The task is to find, among 14 crystals that contain sulfur, a crystal whose density is 5.87 g/cm³, with a tolerance of 0.10 g/cm³. Each candidate is calculated in turn using SevenNet-l3i5 in SevenNet.

The table below gives the mean atomic mass of each candidate, which is known in advance.

| candidate | mean atomic mass (u) |
|---|---|
| Sn4TeSe2S (P4/mmm) | 99.1 |
| ZrSO5 (Pnma) | 29.0 |
| TiPbSO2 (Pmm2) | 63.8 |
| CsGaS2 (C2/c) | 66.7 |
| Ge2SnS3 (P-3m1) | 60.0 |
| ZnAlPS (R3m) | 38.8 |
| InAgS2 (I-42d) | 71.7 |
| Sn2TeS (P4/mmm) | 99.3 |
| Ba2SO (Cc) | 80.7 |
| Ga4TeSeS2 (Pm) | 68.7 |
| Zn2Hg2TeSe2S (P3m1) | 106.2 |
| Mg2SeS (P3m1) | 39.9 |
| Zn4Se3S (P-43m) | 66.3 |
| YAuSO (P3m1) | 83.5 |

Since earlier results for crystals that contain sulfur show the density mostly to be higher when the mean atomic mass is higher, the candidates are chosen with this in mind. Starting with Mg2SeS, we obtain a density of 2.65 g/cm³. The result is below the target. We therefore move to a higher mean atomic mass and take Sn4TeSe2S (99.1 u), which gives 5.82 g/cm³. Sn4TeSe2S meets the target with 5.82 g/cm³, after two runs.